**Finding the pressure that gives a target maximum zone-centre phonon frequency without LO shift for ZnS (zinc blende)**

Calculations with PBEsol in VASP were used to find the pressure at which the maximum zone-centre phonon frequency without LO shift of ZnS (zinc blende) is 312 cm⁻¹, within 2 cm⁻¹. Only 0, 2.5, 5, 7.5 and 10 GPa can be run, and nothing in between.

First run, at 0 GPa: 280 cm⁻¹.
Result of the first run is too low, and it was taken at the outermost setting. The search therefore continues on the only side left, with 5 GPa, giving 307 cm⁻¹.
That step went the right way but not far enough, so next is 10 GPa: 329 cm⁻¹.
The target is bracketed by 5 GPa and 10 GPa. At 7.5 GPa, between the two, the result is 318 cm⁻¹.
The search ends without a setting inside the tolerance. 312 cm⁻¹ lies between the results of the neighbouring settings 5 GPa and 7.5 GPa. Of the two, 5 GPa is closer, with 307 cm⁻¹. Drawing a straight line between both results gives about 6.1 GPa at the target.